NaTaO3 (cubic perovskite): the strain along [001] under uniaxial stress required for a specified transverse strain

The question addressed here was at which strain along [001] under uniaxial stress the transverse strain of NaTaO3 (cubic perovskite) would equal 0.45 % to within 0.04 %. It was answered with PBE calculations in VASP 6.6.1. The grid of settings comprised -3, -1.5, +1.5 and +3 % only.

The first run, at +1.5 %, gave −0.21 %. The run so far had given a value that was too low. The next setting, −3 %, was taken on the side indicated because a crystal that is stretched in one direction usually shrinks across it. It yielded 0.43 %. The result met the target of 0.45 % within the tolerance, so no further runs were made.